The task was to identify which of 11 films with (010) faces has an ionisation energy of 4.6 eV within 0.1 eV. The ionisation energy was computed successively for individual candidates with PBEsol in VASP. The mean nearest-neighbour distance of each candidate, known from earlier calculations, is listed in the following table.

```
candidate        crystal structure    film  mean nearest-neighbour distance (Å)
HfPt2TeSe5(010)                 Cm   3.8 Å                                2.444
CsGaSe3(010)                P2_1/c  19.2 Å                                2.629
AlIn2Sb2As(010)               Imm2  13.3 Å                                2.626
SiO2(010)                       Cc   8.7 Å                                1.579
Al3InN4(010)                    Cm   6.4 Å                                1.862
GeTe2O6(010)                P2_1/c  10.3 Å                                1.896
AlGa2AsP2(010)                  Cm   3.9 Å                                2.311
GeSnS2(010)                     Cm   5.9 Å                                2.426
HfZn2SnO6(010)              P2_1/c  10.7 Å                                1.976
YSc3InN5(010)                 Imm2   4.6 Å                                2.176
AlInAsP(010)                    Pm  18.4 Å                                2.437
```

Among films with (010) faces, a larger mean nearest-neighbour distance has mostly been found together with a lower ionisation energy in earlier results, and the selection of candidates was guided accordingly.

The search started with HfPt2TeSe5(010), whose ionisation energy comes out as 5.4 eV. Since the result is too high, CsGaSe3(010), whose mean nearest-neighbour distance is larger at 2.629 Å, was calculated next, giving 4.3 eV. Fitting a straight line to the last two points, the target corresponds to a mean nearest-neighbour distance near 2.579 Å. AlIn2Sb2As(010), at 2.626 Å, is the nearest candidate left and yields 4.6 eV. As this value matches the target within the tolerance, the search ends with this crystal, after three runs in total.